# Finding the biaxial strain in the (0001) plane that gives W2Mo2Te5Se3 (P3m1) a chosen volume per atom

Here the biaxial strain in the (0001) plane serves as the setting to be tuned. The goal is a volume per atom of 22.2 Å³ for W2Mo2Te5Se3 (P3m1), within 0.1 Å³, as calculated with r2SCAN+rVV10 in VASP. Only the settings -4.5, -3, -1.5 and 0 % are accessible in the calculations.

Starting at 0 %, the calculation returns 23.8 Å³. It is known that stretching a crystal usually gives it more volume. With the current value too high, this fixes the side on which the next setting lies. The run at −3 % gave 22.7 Å³. Drawing a straight line through the last two points places the target near −4.4 %. At −4.5 %, the nearest setting, the result is 22.2 Å³. The target was 22.2 Å³, and this result lies within the tolerance. The search therefore ends.